We look among 11 single layers for one with an electron affinity of 3.840 eV, within 0.060 eV. The candidates are calculated one after the other with PBEsol, using SIESTA. The calculations use structures that had previously been relaxed with PBE. The table below lists the band gap of each candidate, taken from earlier calculations.

| candidate | band gap (eV) |
|---|---|
| ZrSnS4 | 0.2 |
| GeP | 1.6 |
| Sc4Te3Se3 | 0.7 |
| Zr2Se3S | 0.5 |
| Sn2Se3S | 0.8 |
| Sc4Se3S3 | 1.5 |
| PtSnS4 | 1.2 |
| SiGe5P6 | 1.5 |
| Si2GeP3 | 1.7 |
| Si5GeP6 | 1.8 |
| SiP | 1.8 |

Since earlier results for single layers show the electron affinity mostly to be smaller when the band gap is larger, the candidates are chosen with this in mind. First, Sc4Se3S3 is calculated, giving 5.042 eV. Since the value exceeds the target, the next candidate should have a larger band gap. This is Si5GeP6, at 1.8 eV, which yields 3.894 eV. This crystal meets the requirement, and the search is complete.